## Locating a crystal with a given band gap among crystals that contain tin

Here the search runs over 13 crystals that contain tin, seeking a band gap of 1.09 eV within 0.10 eV. We compute one candidate at a time, with PBEsol in VASP. For each candidate the mean atomic mass is known in advance, as shown in the following table.

| candidate | mean atomic mass (u) |
|---|---|
| SnPb6Te7 (R-3) | 161.08 |
| EuSnSb2 (P3m1) | 128.55 |
| Hf2GeSnO8 (C2/m) | 56.36 |
| HfSn3O8 (R-3m) | 55.22 |
| Hf3SnO8 (P-4m2) | 65.18 |
| Cd2GeSnAs4 (I-4) | 89.48 |
| Ge2Sn3C (I-4m2) | 85.57 |
| Sr3TiSnO7 (I4mm) | 45.12 |
| Si5Ge6Sn (Cm) | 57.91 |
| CuAgHgSnSe4 (I-4) | 100.83 |
| SrCaZrSnO6 (P4mm) | 43.36 |
| HfTa2SnS4 (P-6m2) | 98.42 |
| Sr2NbSnO6 (Pmm2) | 48.29 |

For crystals that contain tin, previous results suggest that the band gap is mostly smaller where the mean atomic mass is higher. The choice is guided by this. For the first candidate, Si5Ge6Sn, the calculation gives 0.27 eV. Since this falls short, we choose a candidate with a lower mean atomic mass, namely SrCaZrSnO6 (43.36 u). Its result is 2.70 eV. A straight line through the last two results puts the target at a mean atomic mass of about 53.00 u. Of the candidates left, HfSn3O8 comes nearest (55.22 u), and it gives 1.15 eV. This result is within the tolerance of the target value, so the search stops, having needed three runs.